Among 12 crystals of space group P-43m that contain antimony, we look for an effective electron mass of 1.755 mₑ within 0.070 mₑ, calculating one candidate after another with PBEsol in VASP.

Known values of the band gap, from earlier calculations, are as follows:

```json
[
  {"candidate": "Ti4CoIr3Sb4", "band gap (eV)": 0.9},
  {"candidate": "Hf4CoIr3Sb4", "band gap (eV)": 1.2},
  {"candidate": "Zr4CoIr3Sb4", "band gap (eV)": 1.3},
  {"candidate": "Nb4Fe3RuSb4", "band gap (eV)": 0.4},
  {"candidate": "Zr4Co4Bi3Sb", "band gap (eV)": 1.0},
  {"candidate": "Sc2Hg3Sb4", "band gap (eV)": 0.3},
  {"candidate": "Nb4Fe4SbAs3", "band gap (eV)": 0.5},
  {"candidate": "Al4SbP3", "band gap (eV)": 0.4},
  {"candidate": "Li4Zn4SbP3", "band gap (eV)": 0.4},
  {"candidate": "Ti4Co3IrSb4", "band gap (eV)": 0.8},
  {"candidate": "YSc3Pt4Sb4", "band gap (eV)": 0.6},
  {"candidate": "Al3InSb4", "band gap (eV)": 0.8}
]
```

The choice is guided by earlier results for crystals of space group P-43m that contain antimony: where the band gap is larger, the effective electron mass is mostly larger as well.

1. The first result, for Li4Zn4SbP3, is 0.124 mₑ.
2. This is too low, so the next candidate has a larger band gap: Zr4Co4Bi3Sb, with 1.0 eV. It gives 1.610 mₑ.
3. A linear estimate from the last two results gives a band gap of about 1.1 eV. The closest remaining candidate is Hf4CoIr3Sb4, at 1.2 eV, which yields 1.790 mₑ.

The result is close enough to 1.755 mₑ, and this crystal completes the search.